In this part I wanted to find out which of 9 crystals of four elements has an effective electron mass of 0.368 mₑ, within 0.060 mₑ. I calculated the effective electron mass for one candidate at a time with PBEsol in VASP 6.6.1. For the geometry of each crystal I used structures relaxed earlier with r2SCAN. I started from earlier calculations of the band gap, which I collected for all candidates in this table:

| candidate | band gap (eV) |
|---|---|
| Ba3BPO7 (P6_3mc) | 3.478 |
| Ba2TiSnO6 (Pmm2) | 2.019 |
| Ba3GaPO7 (P6_3mc) | 3.293 |
| Mg3Zn2Cd3Te8 (Pm) | 1.050 |
| Hf2Si2SO7 (Cm) | 3.348 |
| MgHfAl2O6 (P4/mmm) | 2.196 |
| Ti2ZnGeO6 (R3) | 1.407 |
| CsLiZnF4 (P4/mmm) | 3.861 |
| Ba4CaSn5O15 (P4/mmm) | 0.812 |

Since earlier results for crystals of four elements show that a larger band gap mostly means a larger effective electron mass, I used the band gap to decide where to look next.

1. For Ba3BPO7, the first candidate, I got an effective electron mass of 0.595 mₑ.
2. Because the result was too high, I looked for a smaller band gap and chose Ba3GaPO7 at 3.293 eV. I got 0.488 mₑ.
3. Since the result was above the target, I moved to a smaller band gap and tried MgHfAl2O6 (2.196 eV), which gave 0.355 mₑ.

I took this crystal as the answer, having made three runs.